# The strain along [0001] under uniaxial stress at which B3SbAs2 (P3m1) reaches a target volume per atom

We determine the strain along [0001] under uniaxial stress for which the volume per atom of B3SbAs2 (P3m1) equals 15.093 Å³ within 0.010 Å³, and we do so by running PBE calculations in GPAW. The calculations are possible at -2.4, -1.6, -0.8 and 0 % and at no other setting.

At -1.6 %, our first run yields 15.184 Å³.

The current value is too high, and stretching a crystal usually gives it more volume. The next setting is therefore -2.4 %. It returns 15.092 Å³.

The search stops here, with two runs in total, because this value matches 15.093 Å³ closely enough.

By interpolation between the runs, the value of exactly 15.093 Å³ corresponds to about -2.391 %.